The task is to find the strain along [001] under uniaxial stress at which Ta2PbO6 (Pnma) has a band gap of 2.60 eV, within 0.01 eV. I use PBEsol in VASP for the calculations. I can only run the calculations at -0.8, 0, +0.8 and +1.6 %, so the answer must be picked from these settings.

My first run, at 0 %, gives 2.55 eV. The result falls short of the target, and a single run gives no direction. I therefore try +1.6 %, which yields 2.64 eV.

Drawing a straight line through the last two results, I expect the target near +0.89 %. I run the closest available setting, +0.8 %, and get 2.60 eV. Close enough: the search finishes here, after three runs in total.